# Finding the thickness of a film with (010) faces that gives CuAgS (Cmcm) a wanted ionisation energy

Question: at what thickness of a film with (010) faces is the ionisation energy of CuAgS (Cmcm) equal to 4.945 eV, within 0.020 eV? Method: PBE calculations with Quantum ESPRESSO. Keep in mind that runs can be done at 3.4, 6.8, 10.3 and 13.7 Å and nowhere in between.

We start at 3.4 Å and get 5.214 eV. The first result, taken at an end of the range, was too high. That leaves settings on one side only, so we go on with 6.8 Å, which yields 4.931 eV. The result is within the tolerance, so no more runs are needed. The search took two runs.